The task is to find, among 14 crystals that contain antimony, one whose band gap equals 2.07 eV within 0.05 eV. Calculations with PBE in FLEUR are done one candidate at a time. The structures used here come from an earlier relaxation with PBEsol.

Below, the candidates appear with their known mean atomic mass.

```
candidate	structure	mean atomic mass (u)
B6Sb	R-3m	26.66
Al2InSb2As	Imm2	81.20
OsSb2	Pnnm	144.58
Fe3Sb	Cu3Au type	72.32
BaPtSb	P-6m2	151.39
AlSb	zinc blende	74.37
K2AgSbCl6	Fm-3m	52.05
In4SbAs3	I-42m	100.73
Na3Sb	P6_3/mmc	47.68
Ga3Sb2P	Imm2	80.61
Rb3Sb	Fm-3m	94.54
InCu2Sb	P4/mmm	90.92
AuSbS2	R-3m	95.71
Ga2InSb2As	P3m1	95.45
```

For crystals that contain antimony, earlier results indicate that the mean atomic mass and the band gap tend to move in opposite directions. This informs which candidate to try.

A first calculation, for OsSb2, gives a band gap of 0.35 eV. The value is too low. A lower mean atomic mass is called for, so Na3Sb comes next (47.68 u). The result is 0.47 eV. Too low. We move to a lower mean atomic mass and select B6Sb, with 26.66 u. There the value is 2.05 eV. The result matches the target of 2.07 eV. This crystal is the one sought.